**The pressure that gives MgCdHF3 (Cmcm) a chosen minimum direct gap**

The target is a minimum direct gap of 7.67 eV for MgCdHF3 (Cmcm), within 0.04 eV. The setting to vary is pressure. Each run uses PBE0@PBE in GPAW. Before these calculations, the structures were relaxed. The method for that step was PBEsol. The settings at which a calculation may be performed are restricted to 0, 3, 6, 9 and 12 GPa.

The search begins at 3 GPa. There the value is 7.26 eV. Too low so far. One point cannot show the trend. The next run is at 6 GPa, and it gives 7.47 eV. The last two runs give a straight line. That line hits the target at roughly 8.9 GPa. So the next run is at 9 GPa. It yields 7.66 eV. The target is 7.67 eV, and this is within the tolerance. We stop here.